# Selection of a crystal by transverse speed of sound from crystals that contain iron

The task was to identify which of 12 crystals that contain iron has a transverse speed of sound of 2.685 km/s within 0.060 km/s. The transverse speed of sound was computed successively for individual candidates with SevenNet-l3i5 in SevenNet 0.13.0. The mean atomic mass of each candidate is already known and is listed below.

| candidate | mean atomic mass (u) |
|---|---|
| V2MnFe (P4/mmm) | 53.2 |
| FeIr3 (Cu3Au type) | 158.1 |
| Sr2TaFeO6 (P4/mmm) | 50.8 |
| FeSiGe (I4/mmm) | 52.2 |
| MnFe6 (C2/m) | 55.7 |
| Ba2NbFeO6 (P4/mmm) | 51.9 |
| FeNi2Pt (P-6m2) | 92.1 |
| MnFeNi9Pt (Amm2) | 69.5 |
| Ga2FeCo (P2_1) | 63.6 |
| ZrFeP (P-62m) | 59.3 |
| VFeIrGe (F-43m) | 92.9 |
| FeCo12Ir (R-3) | 68.2 |

Earlier results establish a tendency within crystals that contain iron: those with a higher mean atomic mass mostly have a lower transverse speed of sound. The candidates were chosen with this in mind.

The search started with Ba2NbFeO6, whose transverse speed of sound comes out as 3.650 km/s. With the value above the target, the search moved to VFeIrGe, a crystal with a higher mean atomic mass (92.9 u), which gives 2.055 km/s. Fitting a straight line to the last two points, the target corresponds to a mean atomic mass near 76.7 u. MnFeNi9Pt, at 69.5 u, is the nearest candidate left and yields 2.704 km/s. With the tolerance met, this crystal is identified as the one sought.